Search over biaxial strain in the (001) plane for a target volume per atom in HfTa5Si3C3 (Cm)

At what biaxial strain in the (001) plane does the volume per atom of HfTa5Si3C3 (Cm) come to 13.772 Å³, within 0.020 Å³? To answer this, we carried out PET-MAD-S 1.6 calculations with UPET. The setting can take only the values -3, -2, -1 and 0 %, and no other values were available for the calculations.

The search begins at 0 %, with a result of 14.082 Å³. Our value is too high. We know that stretching a crystal usually gives it more volume, so the next setting to try is -1 %, and it yields 13.925 Å³. A straight line through the last two runs reaches the target at about -2.0 %. The nearest available setting is -2 %, which gives 13.779 Å³. With this, the target of 13.772 Å³ is met within the tolerance, and the search is finished after three runs.